Target: a band gap of 1.83 eV, within 0.07 eV. Candidates: 11 crystals of space group Pmm2 that contain oxygen. Method: PBEsol in FLEUR, one calculation at a time. Known beforehand: the mean atomic mass of every candidate.

```
candidate,mean atomic mass (u)
BaZr2PbO6,62.30
SrTi2PbO6,48.65
BaTi2PbO6,53.63
HfTiPb2O6,73.68
RbLiTa2O6,55.03
Na2HgGeO4,47.90
BaSrTiSnO6,48.75
BaSrTi2O6,41.67
Li2CdSiO4,27.30
BaSrZrTiO6,46.00
BaHf2PbO6,79.75
```

Earlier data on crystals of space group Pmm2 that contain oxygen help here. Those with a higher mean atomic mass tend to have a larger band gap. So the mean atomic mass points to the next candidate.

The search begins with BaHf2PbO6, whose band gap is 3.54 eV.

The last result is too high. So a crystal with a lower mean atomic mass is next: BaTi2PbO6, with 53.63 u. It gives 1.81 eV.

That is close enough to 1.83 eV. This crystal is the answer.